On the biaxial strain in the (111) plane required for a given density of YN (rock salt)

The aim is to find the biaxial strain in the (111) plane at which the density of YN (rock salt) equals 5.921 g/cm³, within a tolerance of 0.007 g/cm³. The calculations use revTPSS in VASP 6.6.1. The set of settings at which calculations were possible is limited to -1.5, -1, -0.5 and 0 %.

At 0 %, the initial run yields 5.828 g/cm³. At this stage the result is too low. It is known that stretching a crystal usually lowers its density, and the search therefore moves to -0.5 %. This setting gives 5.872 g/cm³. On a linear estimate from the last two points, the target should be reached at roughly -1.06 %. At -1 %, the nearest setting available, the calculation gives 5.917 g/cm³. The result is therefore within the tolerance, and the search concludes.